The aim is to identify, among 13 crystals that contain zinc, one whose effective hole mass equals 0.16 mₑ within 0.02 mₑ. Each candidate is calculated separately in GPAW using PBE+D3(BJ). The calculations start from structures that had already been relaxed at the PBEsol level.

The table below shows the band gap of each candidate, as obtained in earlier calculations.

```
candidate    structure  band gap (eV)
Li4Zn4As3P       P-43m            1.0
ZnGa2Se4           I-4            1.6
Zn3CdTe3Se        P3m1            0.3
Zn2GaCuS4        I-42m            1.4
ZnCdC2O6           R-3            3.4
MgZn2CdSe4        P3m1            1.0
MgZn3Te4         I-42m            1.5
Zn6BeHgS8         P3m1            1.3
MgZn2CdS4         P3m1            1.7
Zn2Cd2TeSe3       P3m1            0.6
MgZnCd2Te4          Cm            1.1
MgZn6HgS8         P3m1            1.2
MgZn3Se4         I-42m            1.6
```

Among crystals that contain zinc, earlier results indicate that a larger band gap mostly goes with a larger effective hole mass. The choice of candidates follows this trend. The first candidate is MgZnCd2Te4, whose effective hole mass comes out as 0.26 mₑ. That is too high, so the next candidate has a smaller band gap: Li4Zn4As3P, at 1.0 eV. It gives 0.16 mₑ. The deviation from the target is within the tolerance, which identifies this crystal as the one sought.